PBEsol calculations in VASP 6.6.1 are used to find the biaxial strain in the (110) plane that gives Mg2GeO4 (spinel) a maximum zone-centre phonon frequency without LO shift of 730.0 cm⁻¹. A result within 2.0 cm⁻¹ counts as a match. The settings that can be computed are -1, 0, +1 and +2 %.

First run: 743.9 cm⁻¹ at 0 %. The result is too high. With only one point, the direction is unknown. A second run at +2 % gives 719.7 cm⁻¹.

The next setting comes from a straight line through the last two runs, which gives about +1.1 %. The nearest available choice is +1 %. The run there gives 731.2 cm⁻¹. The search ends here, after three runs. The result is within the tolerance.